Locating the biaxial strain in the (0001) plane that yields the required mean nearest-neighbour distance in Mn2NiSnO6 (R3)

The mean nearest-neighbour distance of Mn2NiSnO6 (R3) is calculated at several values of biaxial strain in the (0001) plane with MACE-MPA-0 in MACE 0.3.16, until it reaches 2.003 Å to within 0.002 Å. The settings open to calculation are limited to -1.5, 0, +1.5 and +3 %.

The initial calculation, at 0 %, returns 1.996 Å. At this stage the result is too low. It is known that stretching a crystal usually moves its atoms apart, so the search moved to +1.5 %, which gave 2.008 Å. The target of 2.003 Å falls between the results of two adjacent settings, 0 % and +1.5 %, and no available setting lies between these. Neither result is within the tolerance. The best available is +1.5 %, giving 2.008 Å, and a straight-line estimate places the target near +0.9 %.